The task is to find which of 13 crystals that contain gallium has a band gap of 0.755 eV, within 0.100 eV. For this, the band gap of one candidate after another is calculated with PBE, using SIESTA. Before these calculations, the crystal structures had been relaxed with PBEsol. For all candidates, the mean atomic mass is known in advance. It is given in the table below.

```
candidate	structure	mean atomic mass (u)
La6MgGa	P4/mmm	115.9
ScAl2GaO6	R3	26.5
AlGa3O6	R3	33.2
GaInSbAs	I2_12_12_1	95.3
Sc2GaInO6	P-3m1	37.0
LaYGa2O6	P4/mmm	46.3
Cr4AlGaC2	P-6m2	41.1
GaFe2N	P2_1	48.9
Zr2GaRh	Pmmm	88.8
GaAlAs2	Pmc2_1	61.6
Sr3NbGaO7	I4mm	44.8
AlGa5N6	P3m1	38.3
Al6GaBP8	F-43m	30.6
```

From earlier results it is known that, for crystals that contain gallium, the band gap is mostly smaller when the mean atomic mass is higher. This rule, which is limited to crystals that contain gallium, is followed here.

A value of 3.073 eV is obtained for LaYGa2O6, the first candidate. This result is too high, so a crystal with a higher mean atomic mass is chosen next: Zr2GaRh, whose mean atomic mass is 88.8 u. It gives 0.000 eV. The value is too low. The next candidate is therefore GaAlAs2, whose mean atomic mass of 61.6 u is lower, and 1.149 eV is found for it. Here a search is seen to end without a result. The guiding rule and the values obtained so far suggest that the wanted mean atomic mass lies between 61.6 u and 88.8 u. However, no remaining candidate has a mean atomic mass in this window, so no further run is made. The closest value, 1.149 eV, belongs to GaAlAs2.